The task is set for Pd (fcc). At which pressure does its volume per atom come to 15.08 Å³, within 0.02 Å³? Calculations with PBE in CP2K 2026.2 are used to answer this. Calculations can be carried out at 0, 1.5, 3, 4.5 and 6 GPa, and at no other settings.

The starting point is 0 GPa. There, 15.46 Å³ is found. The present value is too high. The side to search is set by a known relation: pressure lowers the volume per atom. Accordingly 3 GPa is used. It yields 15.20 Å³. A straight line through the last two runs reaches the target at about 4.4 GPa. The nearest available setting is 4.5 GPa. It gives 15.08 Å³. This lies within the tolerance of the target. The search is finished after three runs.